A target minimum direct gap among crystals of three elements

This section searches 14 crystals of three elements for one with a minimum direct gap of 2.69 eV, to within 0.20 eV. Candidates are calculated one at a time with HSE06@PBE in GPAW. The crystal structures used here had been relaxed beforehand with PBEsol. For all candidates the mean atomic mass is available in advance, as shown below.

```
candidate     structure  mean atomic mass (u)
Ag2HCl             R-3m                  63.0
CsPbI3           I4/mcm                 144.2
La2TeO6             R-3                  55.7
Ga3In2N5             C2                  50.9
MgSiO3             R-3c                  20.1
NbInO4             Cmmm                  45.3
AlGa2N3            Immm                  34.7
InAgO2         P6_3/mmc                  63.7
Al5GaAs6           P31m                  54.5
Pt4Se3S5             Cm                  98.1
LiTaO3              R3c                  47.2
SrZrO3             Imma                  45.4
ZrNF       half-Heusler                  41.4
Li2MoO4          spinel                  24.8
```

Earlier results for crystals of three elements indicate that a higher mean atomic mass mostly goes together with a smaller minimum direct gap. The choice of candidates was based on this.

As a starting point, Li2MoO4 is calculated, giving a minimum direct gap of 5.82 eV.

This is too high, so a crystal with a higher mean atomic mass is tried next: InAgO2, whose mean atomic mass is 63.7 u. It gives 2.54 eV.

The result agrees with the target of 2.69 eV within the tolerance, and the search among the crystals ends here.